# A screen of crystals that contain antimony for a chosen mean nearest-neighbour distance

Which of 9 crystals that contain antimony has a mean nearest-neighbour distance of 2.89 Å, within 0.03 Å? We calculate the mean nearest-neighbour distance one candidate at a time with PBE in CP2K. We already have the mean atomic mass for all candidates, as listed below.

```
candidate              mean atomic mass (u)
Ba2SbI (P3m1)                        130.83
ScGe2Sb3Te4Se4 (C222)                 98.70
PbSb2O6 (P-31m)                       60.75
PtSb2 (Pa-3)                         146.20
GaSb2AsP2 (P3m1)                      75.02
LiSbS2 (P4/mmm)                       48.21
AlGa3Sb3P (P3m1)                      79.05
Ga2SbN (P3m1)                         68.80
GaSb (Pmmn)                           95.74
```

We let earlier results for crystals that contain antimony guide the choice. In those, the ones with a higher mean atomic mass mostly have a larger mean nearest-neighbour distance. For LiSbS2, the first candidate, we obtain 2.66 Å. With the result below the target, the next choice is PbSb2O6, which has a higher mean atomic mass of 60.75 u. Its result is 2.12 Å. This time the rule of thumb fails: PbSb2O6 takes us further from the target, which shows that the mean atomic mass alone does not decide the outcome. We continue. We need to go up, so we try a higher mean atomic mass: Ba2SbI at 130.83 u, which gives 3.47 Å. A straight line through the last two results puts the target at a mean atomic mass of about 100.72 u. Of the crystals left, ScGe2Sb3Te4Se4 comes nearest, at 98.70 u, and gives 2.87 Å. That meets the target of 2.89 Å, and this crystal is the one we were after.